### Screening of crystals of 5 elements for a given Debye temperature

Among 9 crystals of 5 elements, a crystal with a Debye temperature of 321.14 K, within 2.00 K, is sought. Candidates are calculated one after another with GFN1-xTB, using tblite 0.8.0.

The table below lists the volume per atom of each candidate, as obtained in earlier calculations.

```
candidate,structure,volume per atom (Å³)
Al6Ga4In2As3P9,P1,22.54
AlGa3In2As3P3,P1,23.47
Al4Ga3InAs2P6,Cm,22.36
Al4GaInAs4P2,Pmm2,22.38
AlGa4InAs3P3,P1,23.11
ScAlGa6In4N12,Cm,13.80
Al3Ga2InAs3P3,P1,22.65
AlGa3InAsP4,Cm,22.82
AlGa2InAsP3,Pm,23.03
```

In earlier results for crystals of 5 elements, the volumes per atom and Debye temperatures mostly move in opposite directions: a larger volume per atom goes with a lower Debye temperature. The search draws on this.

The first calculation concerns AlGa4InAs3P3. Its Debye temperature comes out at 311.42 K. This is below the target, so a crystal with a smaller volume per atom is taken next. The choice is Al4Ga3InAs2P6, whose volume per atom is 22.36 Å³, and it gives 358.76 K. On a linear estimate from the last two results, the target corresponds to a volume per atom of about 22.96 Å³. The nearest remaining candidate is AlGa2InAsP3, with 23.03 Å³. It gives 327.80 K. No remaining candidate has a volume per atom in the range indicated by the search, from 23.03 Å³ to 23.11 Å³, and the search is therefore closed. That range follows from the results so far together with the rule applied throughout. Of the crystals computed, AlGa2InAsP3 came closest, with 327.80 K.